The aim is to find the share of Cs replaced by Rb at which CsO (Immm) attains a mean nearest-neighbour distance of 2.1835 Å (tolerance 0.0030 Å). Calculations with PBEsol in the unnamed code are used to answer this. Results can be obtained at 0, 16.7, 50, 83.3 and 100 %. Intermediate or additional settings are not available.

A first calculation is made at 100 %, with the result 2.1407 Å. An extreme setting was used for the first run, and the resulting value fell short of the target. The remaining settings all lie on one side of it. Of these, 83.3 % came next and gave 2.1443 Å. The direction was correct, though the step was too small. At 50 %, further on, the value is 2.1672 Å. From the last two runs, a linear estimate puts the target at approximately 26 %. The nearest setting that can be used is 16.7 %, which gives 2.1820 Å. The target is thereby reached within the tolerance, which ends the search after a total of four runs.